Target band gap for MnBr2 (single layer): a search over biaxial strain in its plane

At which biaxial strain in its plane does the band gap of MnBr2 (single layer) come to 2.74 eV, within 0.01 eV? Calculations with r2SCAN, run in the unnamed plane-wave code, are used to settle this. Runs are possible only at the following settings: 0, +0.5, +1 and +1.5 %.

The search begins at 0 %, where the calculation gives 2.67 eV. With the starting setting at the edge of what is available and its result below the target, the search can only proceed in one direction. It moves to +0.5 %, where the calculation returns 2.70 eV. The linear estimate from the last two runs is about +1.17 %. Taking the nearest available setting, +1 %, the calculation gives 2.74 eV. With this, the target of 2.74 eV is met within the tolerance, and no further runs are needed.